### Tuning the density of SnPb4Te3S2 (C2/m) by adjusting the biaxial strain in the (001) plane

The target is a density of 7.78 g/cm³ for SnPb4Te3S2 (C2/m), to within 0.01 g/cm³. Runs with LDA in SIESTA 5.4.2 at different values of the biaxial strain in the (001) plane are used to locate it. The available settings for this search are -1, -0.5, 0, +0.5 and +1 %, so the answer has to be taken from these alone.

The first run, at 0 %, gives 7.88 g/cm³.

Because stretching a crystal usually lowers its density, a result that is too high tells us which side of the range to try next. We therefore choose +1 % and obtain 7.77 g/cm³. This is within the tolerance of the target, so the search ends here.